Calculations with PBE in CP2K tell us at which biaxial strain in the (111) plane the volume per atom of SrH2 (fluorite) equals 16.3 Å³ within 0.1 Å³. Only the settings -2.4, -1.2, 0, +1.2 and +2.4 % are available for a run, and the search stays within them.

The first run, at 0 %, gives 16.9 Å³.

The current result is too high. Since stretching a crystal usually gives it more volume, the next run moves to -2.4 %, which gives 16.3 Å³.

With this value inside the tolerance, no further run is needed.